Identification of a crystal with a target density among crystals of three elements

Which of the 10 crystals of three elements has a density of 3.5 g/cm³? A result within 0.2 g/cm³ is accepted, and the density is obtained for each candidate separately from PBE calculations in the unnamed code. The search is guided by the mean atomic mass, which is known for each candidate and given in the table below.

| candidate | structure | mean atomic mass (u) |
|---|---|---|
| Li3TeH | Pm-3m | 29.89 |
| Ba2Hf2O | P-3m1 | 129.53 |
| ScGa5S | P222 | 60.80 |
| Ga3InAs4 | P-43m | 77.96 |
| ScHBr2 | P4/mmm | 51.44 |
| TaInS3 | cubic perovskite | 78.39 |
| SrHfO | P4/mmm | 94.04 |
| Zr2SiC2 | P-3m1 | 46.91 |
| Zn3BH9 | P-3m1 | 16.62 |
| Eu2BeAs2 | P4/mmm | 92.56 |

Earlier results for crystals of three elements show a tendency for a higher mean atomic mass to go with a higher density, and this tendency guides the search.

For TaInS3, taken first, the density comes out as 5.7 g/cm³.

Since the result exceeds the target, the next candidate should have a lower mean atomic mass. Li3TeH is chosen (29.89 u), and 3.4 g/cm³ is obtained.

This crystal is therefore the one sought, and the search is ended.